The question here is which of 10 crystals that contain selenium reaches a minimum direct gap of 2.118 eV, give or take 0.100 eV. We calculated the minimum direct gap one candidate at a time, using G0W0@HSE06 in VASP 6.6.1. Before these calculations, the crystal structures had been relaxed with r2SCAN+D3(BJ). We already have the mean atomic mass for all candidates. It is given in the following table.

| candidate | mean atomic mass (u) |
|---|---|
| SnSe2 (CdI2 type) | 92 |
| Al2TeSe (P3m1) | 65 |
| In2TeSe (P3m1) | 109 |
| Se2C (rutile) | 57 |
| Ga2TeSe (P3m1) | 87 |
| In2TeSe (P-3m1) | 109 |
| SeC2S2N2 (Pnma) | 28 |
| SeO2 (Aea2) | 37 |
| MoSe2 (P6_3/mmc) | 85 |
| MoSeS (R3m) | 69 |

Among crystals that contain selenium, earlier results show that a smaller minimum direct gap is mostly found where the mean atomic mass is higher. This guided our choice.

First we calculated In2TeSe (P3m1): 1.139 eV. The value is below the target, so we picked SnSe2, which has a lower mean atomic mass (92 u). Its result is 2.082 eV. That is close enough, so this is the one.